Which strain along [0001] under uniaxial stress gives AlN (wurtzite) a maximum zone-centre phonon frequency without LO shift of 698 cm⁻¹, within 1 cm⁻¹? Runs with PBEsol in VASP settle the question. Calculations are available only at the following settings: -1.2, 0, +1.2 and +2.4 %.

Starting at 0 %, the value comes out as 715 cm⁻¹. The value is too high. With only one run the direction is unknown, so a second run follows at +1.2 %, giving 707 cm⁻¹.

A straight line through the two latest runs gives about +2.5 %. Rounded to the nearest setting, +2.4 %, the run yields 698 cm⁻¹. The result meets the target of 698 cm⁻¹ within the tolerance, so no further run is needed. The search took three runs.